### Which biaxial strain in the (0001) plane gives InAgO2 (R-3m) the in-plane stress we want?

The task is to find the biaxial strain in the (0001) plane at which InAgO2 (R-3m) has an in-plane stress of 1.6 GPa, within 0.2 GPa. I use PET-MAD-S 1.6 in UPET for the calculations. For this exercise, runs are possible at -1, -0.5, +0.5 and +1 % only.

I begin with +1 %, which yields 1.9 GPa.

With the value too high, I look at what we know: more stretching needs more tensile stress. This points me to +0.5 %, and that run gives 1.0 GPa.

Neither +0.5 % nor +1 % gives a result within the tolerance, although they are neighbours and 1.6 GPa lies between their results. There is no setting in between to try. The closest is +1 %, at 1.9 GPa, and a straight line between the two results suggests about +0.83 %.